I looked for the strain along [100] under uniaxial stress at which the density of BaSrGa8 (C2/m) reaches 6.016 g/cm³, within 0.006 g/cm³, by calculating it with PET-MAD-S 1.6 in UPET 0.3.1. Only -2, -1, 0, +1 and +2 % can be used as settings.

I started at 0 %, which gives 6.029 g/cm³. At this point the result was too high. It is known that stretching a crystal usually lowers its density, so the next run used +2 % and gave 5.971 g/cm³.

Because the results at 0 % and +2 % lie on either side of the target, I tried +1 % next. This gives 6.000 g/cm³. The search ends without a setting inside the tolerance. Settings 0 % and +1 % are neighbours and bracket the target of 6.016 g/cm³, yet both miss it. I report 0 % as the closest, giving 6.029 g/cm³, and a linear interpolation between 0 % and +1 % places the target at roughly +0.4 %.

All runs discussed above are listed in the table that follows, from first to last.

```
strain (%)  density (g/cm³)
0                     6.029
2                     5.971
1                     6.000
```